### Screening films that contain indium for a given ionisation energy

Aim: among 9 films that contain indium, find one with an ionisation energy of 3.9 eV (tolerance 0.1 eV). Each candidate is calculated in turn with TPSS, using VASP 6.6.1. Structures were relaxed beforehand with PBE.

Band gap for each candidate, from earlier calculations:

```
candidate         crystal structure                    film  band gap (eV)
GaInSb2(11-20)                 P3m1                   9.1 Å           0.98
In2Ge2O7(110)                  C2/m                  16.0 Å           1.63
AlInCdO4(11-20)                 R3m                   8.4 Å           1.27
ScInN2(001)                       –  9 Å, In at the surface           0.40
GaInAs2(11-20)                  R3m                   8.4 Å           1.04
In5As2P3(100)                 I-4m2                   4.3 Å           1.68
AlGaInAs3(100)                 Imm2                   8.3 Å           1.09
InAs(110)               zinc blende                  13.1 Å           0.59
AlGaIn2N4(11-20)               P3m1                   6.7 Å           1.03
```

In earlier results for films that contain indium, a higher ionisation energy was mostly found together with a larger band gap. This steers the choice.

Began with AlGaIn2N4(11-20) and got 5.4 eV. Too high, so next a crystal with a smaller band gap: ScInN2(001) (band gap 0.40 eV), which gives 3.9 eV. This is the crystal sought (target 3.9 eV). Search stopped after two runs.